We wish to determine the share of W replaced by Re that brings the lattice parameter b of NbVW2 (P2/m) to 4.4331 Å, to within 0.0010 Å. The calculations are made in UPET with PET-OMAD-S. The available settings are limited to 0, 6.25, 12.5 and 25 %, and the answer must be sought among these.

The first run, at 12.5 %, gives 4.4358 Å. Because the value is too high and one run gives no sense of direction, we make a second run, at 0 %. This gives 4.4423 Å. Since the last step took us further from the target, we try 25 %, on the opposite side. The result is 4.4288 Å. The search ends without a setting that meets the tolerance. The target of 4.4331 Å lies between the results for 12.5 % and 25 %, which are neighbouring settings, but neither result is close enough. The closer of the two is 12.5 %, with 4.4358 Å. A straight line between the two results reaches the target at about 17.3 %.